Our question is which of 17 crystals that contain sulfur has a density equal to 4.62 g/cm³, within a tolerance of 0.10 g/cm³. We answer it by calculating one candidate at a time, with PBEsol in Quantum ESPRESSO.

Before we begin, we collect the known values of mean atomic mass for all candidates in a table.

```
candidate,structure,mean atomic mass (u)
La2AlGaS6,P4/mmm,56.69
KLaHf2S6,P4/mmm,72.73
GeS2,I-42d,45.58
ZrSnSe2S2,C2,72.00
KNaS,Pnma,31.38
Au2GeS3,Fdd2,93.79
K2PdS2,Immm,49.75
WS3,ReO3 type,70.00
Mg4TeSe2S,I-42m,51.85
ZrTi2VS8,P2/m,41.20
VS2,Pbcn,38.35
CaSnS2,R-3m,55.73
LaFePS,P4/nmm,64.45
ZnCd2Hg2S5,Imm2,85.17
YPbPS,P4/mmm,89.78
Cd3HgS4,P-4m2,83.26
V3Cu2TeS6,P-62m,49.99
```

To choose among the candidates, we can draw on earlier results for crystals that contain sulfur. In these, crystals with a higher mean atomic mass mostly have a higher density. A first calculation is made for KNaS. The result is 2.13 g/cm³. We are below the target, so we look for a higher mean atomic mass. The choice falls on LaFePS, with 64.45 u, which gives 6.05 g/cm³. A straight line through the last two results places the target at a mean atomic mass of about 52.39 u. Of the remaining candidates, Mg4TeSe2S comes nearest, with 51.85 u, and it gives 3.22 g/cm³. If we draw a straight line through the last two results, we expect the target near a mean atomic mass of 58.08 u. The closest remaining crystal is La2AlGaS6 (56.69 u), which yields 4.68 g/cm³. Its value matches the target of 4.62 g/cm³ within the tolerance, so this crystal is the one we sought.